The aim is to find the biaxial strain in the (100) plane at which Na4B2O5 (C2/c) has a band gap of 3.555 eV (within 0.010 eV), using PBE+D3 calculations carried out with GPAW. All crystal structures were relaxed beforehand with PBE. At -1, 0, +1 and +2 %, and at no other setting, runs could be performed.

The search begins at 0 %, where the result is 3.714 eV. With the result too high and no direction yet known, a second calculation at +1 % gives 3.634 eV. The linear estimate based on the last two runs is about +2.0 %. Running at the nearest available setting, +2 %, yields 3.558 eV. Since this is within the tolerance, no further runs are needed, and the search is complete after three runs.